### Finding the share of Rb replaced by Li that gives RbI (rock salt) the wanted Debye temperature

We seek the share of Rb replaced by Li at which RbI (rock salt) attains a Debye temperature of 205.80 K to within 5.00 K, determining it through PBEsol calculations in Quantum ESPRESSO. It should be kept in mind that the available settings are limited to 0, 25, 75 and 100 %.

The first run, at 75 %, gives 156.76 K. The first value undershoots, and to learn which way to proceed a run at 0 % is added, which gives 110.05 K. Reversing direction after a step the wrong way, the search continues at 100 % and obtains 208.04 K. The result is therefore close enough to the target, and the search concluded after three runs.